Question: which of 8 crystals that contain iron has a formation energy of -0.5894 eV/atom, within 0.0200 eV/atom? The formation energy is calculated with PBEsol in SIESTA, one candidate at a time. Known beforehand: the mean atomic mass of every candidate.

```json
[
  {"candidate": "La3AlFe2O9 (Cmmm)", "mean atomic mass (u)": 46.6},
  {"candidate": "Nb4FeSi (P4/mcc)", "mean atomic mass (u)": 75.9},
  {"candidate": "Fe2NiPt (I4/mmm)", "mean atomic mass (u)": 91.4},
  {"candidate": "Fe4Co5Ni (Cmmm)", "mean atomic mass (u)": 57.7},
  {"candidate": "ZrHfAl2Fe2 (P-62m)", "mean atomic mass (u)": 72.6},
  {"candidate": "FeRuSiP (Pm)", "mean atomic mass (u)": 54.0},
  {"candidate": "AlFeAs2S6 (R3m)", "mean atomic mass (u)": 42.5},
  {"candidate": "FeCoB2 (Pmn2_1)", "mean atomic mass (u)": 34.1}
]
```

In crystals that contain iron, the formation energy is mostly higher where the mean atomic mass is higher. Earlier results show this, and we use it to choose.

For Nb4FeSi, the first candidate, the calculation gives -0.3300 eV/atom.

Too high. Next comes a crystal with a lower mean atomic mass, Fe4Co5Ni (57.7 u). Result: 0.0210 eV/atom.

The result for Fe4Co5Ni moved away from the target. This goes against the rule of thumb. So the mean atomic mass is not all that counts. The search goes on. Since the result is too high, the next candidate has a lower mean atomic mass. This is La3AlFe2O9, with 46.6 u. Its result: -2.8758 eV/atom.

By a linear estimate the target lies at a mean atomic mass near 55.4 u. Among those left, FeRuSiP is closest (54.0 u). Its result: -0.5905 eV/atom.

This is the crystal that was sought.